We look for a crystal among 13 crystals of the Cu3Au type with a maximum zone-centre phonon frequency without LO shift of 180.48 cm⁻¹. A result within 8.00 cm⁻¹ counts. Each candidate is calculated on its own with PET-OMAD-S in UPET.

The following table lists the mean atomic mass of the candidates, which is already known.

| candidate | mean atomic mass (u) |
|---|---|
| CaTl3 | 163 |
| ScPt3 | 158 |
| LuPt3 | 190 |
| ZnPt3 | 163 |
| CdAu3 | 176 |
| YIn3 | 108 |
| ScAl3 | 31 |
| NbIr3 | 167 |
| Ag3Bi | 133 |
| VRh3 | 90 |
| Cu3Sn | 77 |
| Au3Pb | 200 |
| Mg3P | 26 |

Earlier results for crystals of the Cu3Au type show a trend. Those with a higher mean atomic mass mostly have a lower maximum zone-centre phonon frequency without LO shift. I used this to choose the next candidate. We start with Ag3Bi. The result is 126.21 cm⁻¹. The value is too low, so the next crystal needs a lower mean atomic mass. We try VRh3 (90 u) and get 234.93 cm⁻¹. From the last two results, a straight line suggests a mean atomic mass near 112 u. We take YIn3, whose mean atomic mass is 108 u. The result is 163.48 cm⁻¹. The search ends here without a match. From the results so far and the search rule, the wanted crystal should have a mean atomic mass between 90 u and 108 u. None of the untried candidates has a mean atomic mass in this range. The closest result was that of YIn3, with 163.48 cm⁻¹.